We have 12 crystals that contain antimony and want the one whose effective hole mass is 0.16 mₑ, give or take 0.03 mₑ. Each candidate is calculated separately with PBEsol in GPAW. The crystal structures were relaxed beforehand with PBE, not with the method used for these values. Here are the minimum direct gaps of the candidates, taken from calculations done before:

```
candidate   structure  minimum direct gap (eV)
Ru2Sb2TeS        P2_1                      0.8
Al3SbAsP         P3m1                      0.5
Al2SbAs           R3m                      0.3
Ba2NaLiSb2      P-62m                      0.7
NbSbTe5            Pm                      0.5
GaBSbAs           R3m                      0.7
Na3BiSbCl9       P3m1                      2.7
B4SbP3          P-43m                      0.8
Tl3BiSbCl9       P3m1                      2.6
Rb3BiSbCl9       P3m1                      2.7
Al5GaSb6         P3m1                      0.6
Al4SbAs2P        P3m1                      0.4
```

For crystals that contain antimony, previous results suggest that the minimum direct gap and the effective hole mass tend to rise together. So a candidate with a larger minimum direct gap is likely to have a larger effective hole mass as well.

The calculation for Ba2NaLiSb2, the first candidate, gives 0.22 mₑ.

Too high. A smaller minimum direct gap should help, so Al3SbAsP is next, with a minimum direct gap of 0.5 eV, and it gives 0.24 mₑ.

With Al3SbAsP the value went the wrong way, which shows that the minimum direct gap is not the only factor. We are above the target, so I chose Al2SbAs, which has a smaller minimum direct gap (0.3 eV). The calculation gives 0.17 mₑ.

So this crystal is the one, found after three runs.